# NaBiO3 (R-3): the pressure that gives a chosen band gap

The question here is the pressure at which the band gap of NaBiO3 (R-3) comes to 2.532 eV, within 0.010 eV. It is answered by calculations with HSE06@PBE in GPAW. Before these calculations, the structures were relaxed with PBE. Calculations can be done at 0, 1.5, 3, 4.5 and 6 GPa and at no other setting.

Starting at 6 GPa, the result is 2.625 eV. A value that is too high at the outermost setting leaves a single direction open. The search therefore continues with 4.5 GPa and obtains 2.575 eV. A straight line through the last two runs reaches the target at about 3.2 GPa. The nearest setting available is 3 GPa, which gives 2.529 eV. The result lies close enough to 2.532 eV, so the search stops after three runs.